**Setting the volume per atom of Co2RhRu (P3m1) through the choice of biaxial strain in the (0001) plane**

At which biaxial strain in the (0001) plane does the volume per atom of Co2RhRu (P3m1) reach 11.587 Å³, within 0.020 Å³? LDA calculations in SIESTA 5.4.2 answer this. Calculations are limited to the settings -1.5, -0.75, 0, +0.75 and +1.5 %.

The first run, at 0 %, gives 11.777 Å³.
The current result is too high. Because stretching a crystal usually gives it more volume, the step goes to -0.75 %. It gives 11.658 Å³.
The linear estimate from the last two runs is about -1.20 %, so the next run is at -1.5 %, the closest available setting: 11.540 Å³.
Result: no suitable setting. The target 11.587 Å³ falls between the results of the adjacent settings -1.5 % and -0.75 %, both outside the tolerance. Best is -1.5 %, with 11.540 Å³, and a linear estimate gives about -1.20 %.